Which of 8 films with (11-20) faces has a surface energy of 0.508 J/m², within 0.080 J/m²? Candidates are calculated one at a time with PET-OMAD-S in UPET. Earlier calculations give the mean nearest-neighbour distance of each candidate:

```
candidate       crystal structure    film  mean nearest-neighbour distance (Å)
WSiC2(11-20)                  R3m   7.8 Å                                1.883
CdSnTe2(11-20)               R-3m   8.9 Å                                2.853
InSb(11-20)              wurtzite   7.0 Å                                2.805
Ni2Ge(11-20)             P6_3/mmc   6.0 Å                                2.383
Ti2CN(11-20)                 R-3m   6.1 Å                                1.981
SiGe2Pb(11-20)                R3m   8.3 Å                                2.482
GaTlAsP(11-20)               P3m1  10.2 Å                                2.450
Ti2Sn(11-20)             P6_3/mmc   4.7 Å                                2.741
```

Within films with (11-20) faces, candidates with a larger mean nearest-neighbour distance have mostly shown a lower surface energy in earlier results, which directs the selection.

Ni2Ge(11-20) comes first and gives 1.452 J/m². To lower the result, Ti2Sn(11-20) is tried, with a larger mean nearest-neighbour distance of 2.741 Å. It gives 1.396 J/m². Next, with a larger mean nearest-neighbour distance: CdSnTe2(11-20) (2.853 Å), giving 0.292 J/m². The linear estimate from the last two results is a mean nearest-neighbour distance of about 2.831 Å. The closest candidate left is InSb(11-20), at 2.805 Å, which gives 0.392 J/m². The search ended without a match. Based on the results so far and the search rule, the wanted crystal should have a mean nearest-neighbour distance between 2.741 Å and 2.805 Å, but no untried candidate falls in that range. The closest result was that of InSb(11-20), at 0.392 J/m².